The mean nearest-neighbour distance of TaSe2 (R3m) depends on the pressure. We look for the pressure at which it equals 2.5776 Å, within 0.0020 Å. All runs use r2SCAN+D3(BJ) in GPAW 26.7.0. The calculations are limited to the settings 0, 2, 4, 6 and 8 GPa.

Step 1: run at 2 GPa. The value is 2.5810 Å. Physics helps here: pressure usually brings the atoms closer together. The current value is too high. So we move to 6 GPa. Its result is 2.5631 Å. The target is enclosed by the runs at 2 GPa and 6 GPa. A run at 4 GPa, inside this range, gives 2.5717 Å. The settings 2 GPa and 4 GPa are neighbours. The target 2.5776 Å lies between their results. Neither result is within the tolerance, however. The closer of the two is 2 GPa, with 2.5810 Å. A straight line between the two results reaches the target at about 2.7 GPa.